# Selection among crystals that contain barium by formation energy

Among 14 crystals that contain barium, one with a formation energy of -2.62 eV/atom to within 0.10 eV/atom is sought. Candidates are calculated one after another, using PBEsol in Quantum ESPRESSO 7.5. The volume per atom of each candidate is known from earlier calculations and is listed below.

| candidate | structure | volume per atom (Å³) |
|---|---|---|
| Ba3Sr | Fm-3m | 56.282 |
| Ba3Y2O6 | I4/mmm | 18.266 |
| BaSrTiO4 | I4mm | 14.276 |
| BaPbO3 | I4/mcm | 15.651 |
| BaSr2Al3Si3H3 | R3 | 19.052 |
| BaCaCu4O4 | I-4m2 | 14.694 |
| BaCl2 | fluorite | 31.629 |
| Ba3TiAl2O8 | Cm | 14.608 |
| BaAlGeH | P3m1 | 20.697 |
| Ba2VGaO6 | Fm-3m | 12.117 |
| BaAgP | P6_3/mmc | 25.166 |
| Ba2CoB6O12 | R-3 | 11.248 |
| BaBiO3 | cubic perovskite | 16.613 |
| BaSrScTaO6 | P4_2/mmc | 13.384 |

Earlier results for crystals that contain barium show that those with a larger volume per atom mostly have a higher formation energy. This guides the choice of candidates.

1. For the first candidate, BaAlGeH, the formation energy comes out as -0.57 eV/atom.
2. The result is too high. The next candidate therefore has a smaller volume per atom: Ba2VGaO6, at 12.117 Å³, which gives -2.58 eV/atom.

The value is within the tolerance of the target, so this is the crystal that was looked for, and two runs were needed.